Finding a crystal with a set minimum direct gap among crystals of three elements

Search over 11 crystals of three elements for a minimum direct gap of 3.7 eV, to within 0.2 eV. Calculations: PBE in Quantum ESPRESSO, one crystal at a time. All crystal structures had first been relaxed with PBEsol. The mean atomic mass of each candidate is already known:

| candidate | structure | mean atomic mass (u) |
|---|---|---|
| Zn2SeS | P-4m2 | 60.4 |
| Cd2Sb2O7 | Fd-3m | 52.8 |
| Al7GaP8 | R3m | 31.6 |
| AlPO4 | P3_121 | 20.3 |
| ZrTiO4 | P2_1/m | 33.8 |
| PbZrO3 | P4mm | 69.3 |
| AlBN2 | P3m1 | 16.5 |
| Ca2GeO4 | P-3m1 | 31.0 |
| BeCd2Se3 | P3m1 | 78.5 |
| TaAlO4 | C2/m | 45.3 |
| HfSiC2 | P6_3mc | 57.6 |

Past results for crystals of three elements: where the mean atomic mass is higher, the minimum direct gap is mostly smaller. Choosing candidates on that basis. Began with Cd2Sb2O7 and got 0.8 eV. Since the last result is too low, tried AlPO4 (a lower mean atomic mass, 20.3 u) and got 5.8 eV. From a linear estimate the target should lie at a mean atomic mass of about 33.9 u. The nearest candidate still untried is ZrTiO4, at 33.8 u, which gives 3.4 eV. A straight line through the last two results puts the target at a mean atomic mass of about 32.1 u. Nearest of those left is Al7GaP8, at 31.6 u, and it gives 2.2 eV. This went the wrong way. Al7GaP8 does not follow the rule, so there is more to it than the mean atomic mass. Search continues. Since the last result is too low, tried Ca2GeO4 (a lower mean atomic mass, 31.0 u) and got 3.8 eV. Match found: this is the crystal that was looked for. Search closed.